I looked for a crystal with an effective electron mass of 0.390 mₑ, within 0.020 mₑ, among 11 crystals that contain tin, working through them one at a time with PBEsol in the unnamed code.

The following table gives the band gap of all the candidates, as found in earlier calculations.

| candidate | band gap (eV) |
|---|---|
| Ge2SnN4 (I-42d) | 1.0 |
| Mg2SnS3 (Immm) | 0.9 |
| Zr2SnO6 (C2) | 3.8 |
| BaHfSn2O7 (Imma) | 2.2 |
| MgAg2SnS4 (I-42m) | 0.4 |
| CaCdSn2P4 (I-4) | 0.8 |
| Al2SnO5 (Cmcm) | 3.3 |
| Si2GeSnO8 (P3m1) | 2.6 |
| Li2CdSnS4 (Pmn2_1) | 1.9 |
| CsSnF3 (cubic perovskite) | 1.4 |
| ZrSnPb2O6 (Fm-3m) | 2.5 |

Earlier results for crystals that contain tin show that those with a larger band gap mostly have a larger effective electron mass, and I used this to guide the choice.

I started with CsSnF3, whose effective electron mass came out at 0.330 mₑ. This was too low, which called for a larger band gap. I chose Li2CdSnS4 at 1.9 eV, and the result was 0.256 mₑ. The rule of thumb failed for Li2CdSnS4, whose result lay further from the target, so the band gap alone does not settle it. The search continued from that point. Since the result was below the target, I moved to ZrSnPb2O6, with a larger band gap of 2.5 eV, and got 0.275 mₑ. That is too low, so next I took a crystal with a larger band gap: Al2SnO5, whose band gap is 3.3 eV. It gave 0.376 mₑ. That makes this crystal the one being looked for, and the search stops here.